The aim is to find the biaxial strain in the (001) plane at which TaCrN2 (P4/mmm) has a volume per atom of 9.91 Å³, within 0.04 Å³. The volume per atom is calculated with PBEsol in VASP 6.6.1. The available settings are limited to 0, +1.5, +3 and +4.5 %.

The search begins at 0 %, with a result of 9.68 Å³. It is known that stretching a crystal usually gives it more volume. With the value so far too low, the search moves to +1.5 %, which yields 9.92 Å³. This meets the target of 9.91 Å³ within the tolerance, and no further runs are needed. Interpolating between the runs gives about +1.44 % for exactly 9.91 Å³.